### Crystals that contain phosphorus screened for Young's modulus

We look for a Young's modulus of 108.6 GPa, within 3.0 GPa, among 12 crystals that contain phosphorus. Each candidate gets its own SevenNet-l3i5 calculation in SevenNet 0.13.0.

We start from earlier calculations of the volume per atom. The table gives it for every candidate.

```
candidate           volume per atom (Å³)
GaB3Sb2P2 (R3m)                   16.784
Cd4Si3GeAs4P4 (P1)                23.660
Ga3In2P5 (C2)                     22.946
Be2Si2AsP3 (Pm)                   17.380
EuPd2AsP (P4mm)                   18.713
TaPO (C2/m)                       19.230
Sc5Al2P7 (C2/m)                   18.085
Zn2AlInP2S2 (R3m)                 22.077
AlGa3Sb3P (P3m1)                  27.331
Nb2AsP (Imm2)                     17.108
Al3In5Sb5P3 (Pm)                  30.098
Cd2Ge2Bi2AsP (P1)                 29.953
```

We rely on a trend seen in crystals that contain phosphorus. There, the Young's modulus is mostly lower when the volume per atom is larger. The trend applies only to crystals that contain phosphorus. The search begins with EuPd2AsP. The result is 87.2 GPa. Since the result is too low, the next choice is Nb2AsP, with a smaller volume per atom of 17.108 Å³. The calculation gives 230.6 GPa. Drawing a straight line through the last two points gives a volume per atom near 18.473 Å³. Sc5Al2P7, at 18.085 Å³, is the nearest remaining choice. It yields 88.6 GPa. The last two results, joined by a straight line, suggest a volume per atom of about 17.947 Å³. Next is Be2Si2AsP3, whose volume per atom of 17.380 Å³ comes nearest. It gives 110.3 GPa. Its result meets the target of 108.6 GPa. This crystal is the answer.